Candidates from a set of 15 crystals that contain oxygen are calculated in turn, with PBEsol+D3 in GPAW 26.7.0, until one has a minimum direct gap within 0.10 eV of 3.95 eV. The table gives the known mean atomic mass for every candidate.

| candidate | mean atomic mass (u) |
|---|---|
| BaCaSn2O6 (P4/mmm) | 51 |
| ZnAl2O4 (spinel) | 26 |
| CaSn2PbO6 (P4/mmm) | 58 |
| GaO (I4/mmm) | 43 |
| Si2N2O (Cmc2_1) | 20 |
| LaGaO3 (cubic perovskite) | 51 |
| SrCaSn2O6 (P4/mmm) | 46 |
| Au2O3 (Fdd2) | 88 |
| InO (I4/mmm) | 65 |
| SnO2 (rutile) | 50 |
| CaLi2GeO4 (I-42m) | 24 |
| La2O3 (P-3m1) | 65 |
| LiS2ClO2 (Imm2) | 23 |
| InCuO2 (P6_3/mmc) | 53 |
| CdGeO3 (R-3c) | 47 |

Previous results for crystals that contain oxygen relate the two properties. Those with a higher mean atomic mass mostly have a smaller minimum direct gap, and this directs the choice.

The first candidate is Au2O3. Its minimum direct gap comes out as 1.15 eV. To raise the value, a candidate with a lower mean atomic mass is taken: InCuO2, at 53 u. The result is 0.76 eV. The value for InCuO2 went against the rule of thumb, away from the target. This shows that the mean atomic mass does not account for everything. The search carries on. A value below the target calls for a lower mean atomic mass. The choice is Si2N2O, whose mean atomic mass is 20 u, and its result is 5.04 eV. A straight line through the last two results puts the target at a mean atomic mass of about 28 u. Of the remaining candidates, ZnAl2O4 is nearest, with 26 u. It gives 4.00 eV. This is the crystal sought. The search ends after four runs.